Which of these 12 crystals that contain boron has a Young's modulus of 342 GPa, within 10 GPa? Each candidate is calculated in turn, with PET-OMat-S in UPET 0.3.1.

Earlier calculations give the formation energy of each candidate:

```
candidate            formation energy (eV/atom)
Ga2B2Sb3P (Fmm2)                          0.179
Li6Si2B (P-62m)                           0.044
GaIn2BSb4 (R3m)                           0.194
Ga2BSbAs2 (P3m1)                         -0.052
Cr6SiSnB (P-6)                           -0.015
Al2B3Sb5 (R3m)                            0.336
BSb (wurtzite)                            0.389
CoNiB2 (Pmc2_1)                          -0.304
Ga5BP6 (P3m1)                            -0.288
ScAlB4 (Pmmm)                            -0.457
NiB (Cmcm)                               -0.217
Lu2Fe3NiB4C2 (C222)                      -0.428
```

The choice rests on earlier results for crystals that contain boron. In these, the Young's modulus mostly falls as the formation energy rises. Li6Si2B is calculated first. It gives 63 GPa. The last result is too low. So a crystal with a lower formation energy is next: ScAlB4, with -0.457 eV/atom. It gives 336 GPa. This crystal matches the target 342 GPa. The search stops after two runs.